# Finding the strain along [100] under uniaxial stress that gives Si2N2O (Cmc2_1) a chosen uniaxial stress

The uniaxial stress of Si2N2O (Cmc2_1) should come to -3.0 GPa, within 0.6 GPa. The question is which strain along [100] under uniaxial stress achieves this. Runs with PET-OMat-S in UPET are used to find out. Settings are fixed in advance. They are -2, -1, +1 and +2 %, and runs are possible at these only.

At +2 %, the first calculation gives 5.6 GPa.
The value so far is too high. It is known that more stretching needs more tensile stress. The next setting is therefore +1 %. It gives 2.8 GPa.
The last two runs define a straight line. It meets the target near -1.1 %. The run is made at -1 %, the nearest setting, and gives -2.9 GPa.
The result meets the target of -3.0 GPa within the tolerance. The search stops after three runs.

Below is the full list of runs. The rows follow the order of the calculations.

| strain (%) | uniaxial stress (GPa) |
|---|---|
| 2 | 5.6 |
| 1 | 2.8 |
| -1 | -2.9 |